## Search among crystals of space group Fm-3m that contain bromine for a target band gap

A search was made among 10 crystals of space group Fm-3m that contain bromine for a band gap of 0.924 eV, within 0.100 eV, with each candidate calculated in turn using r2SCAN in GPAW 26.7.0.

Earlier calculations had already provided the volume per atom for each candidate, as shown below.

| candidate | volume per atom (Å³) |
|---|---|
| K2TaBr6 | 31.829 |
| K2CuSbBr6 | 31.729 |
| Rb2SnBr6 | 34.510 |
| Cs2SnPbBr6 | 40.646 |
| Cs2AgAsBr6 | 33.062 |
| Rb3SbBr6 | 42.976 |
| Cs2MoBr6 | 35.194 |
| Cs2NaYBr6 | 36.458 |
| Rb2TeBrF6 | 24.195 |
| Na2TeBr6 | 33.393 |

The choice of candidates was guided by earlier results for crystals of space group Fm-3m that contain bromine, in which the band gap was mostly larger where the volume per atom was larger.

1. For Na2TeBr6, the first candidate, the calculated band gap was 2.013 eV.
2. As the value exceeded the target, the next candidate was K2CuSbBr6, whose volume per atom was smaller at 31.729 Å³. The result was 0.468 eV.
3. A straight line through the last two results put the target at a volume per atom of about 32.220 Å³. Of the candidates left, K2TaBr6 came nearest, at 31.829 Å³, and it gave 0.000 eV.
4. The value for K2TaBr6 departed from the target rather than approaching it, indicating that factors other than the volume per atom were involved. As the value fell short of the target, the next candidate was Cs2AgAsBr6, whose volume per atom was larger at 33.062 Å³. The result was 0.987 eV.

This crystal matched the target of 0.924 eV, and the search ended after four runs.